A search over biaxial strain in the (100) plane for a target in-plane stress of HfTi3O8 (P-4m2)

This section searches for the biaxial strain in the (100) plane that brings the in-plane stress of HfTi3O8 (P-4m2) to 1.896 GPa, within 0.300 GPa. All runs use SevenNet-0+D3(BJ) in SevenNet. For this question, the available settings are -1, -0.5, +0.5 and +1 %, and we cannot compute any values in between.

At +0.5 %, our first run yields 1.371 GPa. So far the result is too low. We know that more stretching needs more tensile stress. This points to +1 %, which yields 2.655 GPa. Settings +0.5 % and +1 % sit next to each other, and their results enclose 1.896 GPa. Neither one is close enough, so the search ends without a match. The nearest result comes from +0.5 % (1.371 GPa). Interpolating linearly between them gives about +0.70 %.